### How the strain along [001] under uniaxial stress controls the mean nearest-neighbour distance of MgAlInO4 (Imma)

Calculations with SevenNet-0+D3(BJ) in SevenNet are used to find a strain along [001] under uniaxial stress for MgAlInO4 (Imma). At that setting, the mean nearest-neighbour distance should equal 1.9893 Å within 0.0007 Å. Only the settings -2, -1, 0, +1 and +2 % can be computed. Values between them are not available.

The first setting is +2 %. It gives 1.9952 Å. So far the result is too high. It is known that stretching a crystal usually moves its atoms apart. The search therefore moves to +1 %. The value there is 1.9914 Å. On a linear estimate, the target lies at about +0.4 %. The nearest setting we can use is 0 %. There the value is 1.9880 Å. Neither 0 % nor +1 % gives a result within the tolerance, although the target of 1.9893 Å lies between them. No other setting lies in between. The closest result is 1.9880 Å, from 0 %. A straight line between the two points meets the target near +0.4 %.